Setting the Drude plasma energy of Ag (fcc) by adjusting the pressure

At what pressure does Ag (fcc) reach a Drude plasma energy of 9.216 eV, to within 0.010 eV? Calculations with LDA in Elk answer this. The crystal structures were relaxed beforehand with PBE. Any answer must be taken from the settings that can actually be run, which are 0, 2.5, 5 and 7.5 GPa.

Starting at 0 GPa, the result is 8.956 eV. The first setting tried sits at the edge of the range, and the result was too low. Only settings on one side are left to try. 2.5 GPa comes next and yields 9.053 eV. The linear estimate based on the last two results is about 6.7 GPa, so the next run is at 7.5 GPa, the nearest available setting. It gives 9.221 eV. That is within the tolerance, and the search is complete.